Which of 10 crystals of space group R3c has an elastic constant C13 of 98.71 GPa, to within 3.00 GPa? We calculate the elastic constant C13 with PBEsol in VASP 6.6.1, one candidate at a time.

Earlier calculations give the following values of volume per atom for the candidates.

| candidate | volume per atom (Å³) |
|---|---|
| NaNbO3 | 11.921 |
| CuSiO3 | 8.430 |
| AlInSe3 | 22.672 |
| AlGaSe3 | 20.790 |
| LiTaO3 | 10.526 |
| LiNbO3 | 10.507 |
| GaInO3 | 11.062 |
| HfCdO3 | 12.610 |
| AlGaO3 | 9.114 |
| MgSiO3 | 8.423 |

For crystals of space group R3c, earlier results suggest that volume per atom and elastic constant C13 mostly move in opposite directions. A candidate with a larger volume per atom is therefore likely to have a lower elastic constant C13, and we choose accordingly. The search opens with MgSiO3. Its elastic constant C13 is 117.12 GPa. This is too high, so we turn to a crystal with a larger volume per atom: GaInO3, whose volume per atom is 11.062 Å³. It gives 104.14 GPa. The last two results, joined by a straight line, reach the target at a volume per atom of roughly 12.166 Å³. NaNbO3, with 11.921 Å³, is the nearest candidate left, and its result is 69.54 GPa. After three runs, the search ends without a match. Taken together, the results so far and the rule that guided the search place the wanted crystal at a volume per atom between 11.062 Å³ and 11.921 Å³, yet none of the untried candidates falls in that range. The closest result was that of GaInO3, at 104.14 GPa.